## SbAs (C2/m): lattice parameter c against share of Sb replaced by Bi

This run series determines the share of Sb replaced by Bi at which the lattice parameter c of SbAs (C2/m) reaches 7.440 Å, within 0.020 Å. Each run is a SevenNet-l3i5 calculation in SevenNet. The available settings are limited to 0, 16.7, 66.7, 83.3 and 100 %.

The search starts at 16.7 %. The result is 7.234 Å. Since the value is too low, the setting has to change. Which way to change it is unknown after one run. The run at 83.3 % gives 7.453 Å. This meets the tolerance. The workflow ends the search.